Among 15 crystals that contain indium, one with a mean nearest-neighbour distance of 2.629 Å within 0.020 Å is sought. Candidates are calculated one after the other with LDA using CP2K 2026.2.

The mean atomic mass of each candidate is already known and is listed in the following table.

```
candidate       structure  mean atomic mass (u)
AlIn                 Cmmm                 70.90
ScAl2InO6           P-3m1                 30.97
AlGaIn2Sb4          P-4m2                101.67
Al2InAs3             Imm2                 65.59
Ga3In2As4P            R3m                 76.95
In2SeS              P-3m1                 85.17
InS                  Pnnm                 73.44
Al2InBP4             P3m1                 37.94
In2TeSe            P6_3mc                109.05
AgInTe2              P3m1                119.47
GaInTeSe               Pm                 97.78
InBAsP                R3m                 57.88
ScAlGaInAs4            Pm                 69.52
GaInS2             P4/mmm                 62.17
Sc2Al6Ga3InP12         P1                 39.48
```

Earlier results for crystals that contain indium show that those with a higher mean atomic mass mostly also have a larger mean nearest-neighbour distance. This tendency guides the choice of candidates here. Starting with Ga3In2As4P, the calculated mean nearest-neighbour distance is 2.442 Å. This value is too low, so a crystal with a higher mean atomic mass is considered next: GaInTeSe, whose mean atomic mass is 97.78 u. It gives 2.556 Å. A linear estimate from the last two results puts the target near a mean atomic mass of 111.12 u. The closest remaining candidate is In2TeSe (109.05 u), which yields 2.719 Å. Drawing a straight line through the two most recent results, the target corresponds to a mean atomic mass of roughly 102.83 u. Among the candidates left, AlGaIn2Sb4, with 101.67 u, lies closest, and its calculation gives 2.685 Å. The search ends here without success. On the basis of the results so far and the rule that directed the search, the wanted crystal would have a mean atomic mass between 97.78 u and 101.67 u. Among the candidates not yet tried, none lies in this interval. The closest value reached was AlGaIn2Sb4's, 2.685 Å.